At which biaxial strain in the (001) plane does the maximum zone-centre phonon frequency without LO shift of NaBr (rock salt) come to 160.21 cm⁻¹, within 1.00 cm⁻¹? Calculations with PBEsol in Quantum ESPRESSO are used to answer this. Only the settings 0, +1.5, +3 and +4.5 % were available for the runs.

The first run, at 0 %, gives 136.70 cm⁻¹. Starting at the edge of the range produced a result that was too low. The search therefore continues on the one remaining side with +1.5 %, for which the calculation gives 145.51 cm⁻¹. Drawing a straight line through the last two results puts the target at about +4.0 %. Of the available settings, +4.5 % is nearest, and it gives 160.87 cm⁻¹. This is within the tolerance, and the search ends after three runs.